The volume per atom of Fe3PdN (Pm-3m) as a function of the biaxial strain in the (001) plane

We seek the biaxial strain in the (001) plane at which Fe3PdN (Pm-3m) attains a volume per atom of 11.48 Å³, within 0.03 Å³, using MACE-MPA-0 calculations in MACE 0.3.16. Calculations are, however, available only at -1.5, 0, +1.5 and +3 %, so the answer must be drawn from these settings alone.

The first run, at 0 %, gives 11.29 Å³.

Because stretching a crystal usually gives it more volume, a value that is too low indicates which side of the range to explore. The next run, at +3 %, yields 11.65 Å³.

Taking the last two results to lie on a straight line gives an estimate of about +1.6 %, and the run is made at the nearest available setting, +1.5 %. It gives 11.48 Å³.

With the target met to within the tolerance, nothing further is required.

The table that follows sets out all of these runs in the sequence in which they were performed.

```
strain (%)  volume per atom (Å³)
0                          11.29
3                          11.65
1.5                        11.48
```